The question is at which biaxial strain in the (111) plane the Fermi velocity of AlRu (CsCl type) reaches 5.53 ×10⁵ m/s, within 0.01 ×10⁵ m/s. Calculations with AM05 in Quantum ESPRESSO provide the answer. Only the settings -1.5, -0.75, 0, +0.75 and +1.5 % can be examined, as the runs are restricted to these values.

The value obtained at 0 %, the starting point, is 5.69 ×10⁵ m/s. The result lies above the target. To find out which way to go, a further run at +1.5 % was performed, which gives 5.53 ×10⁵ m/s. That result falls within the tolerance, which brought the search to an end.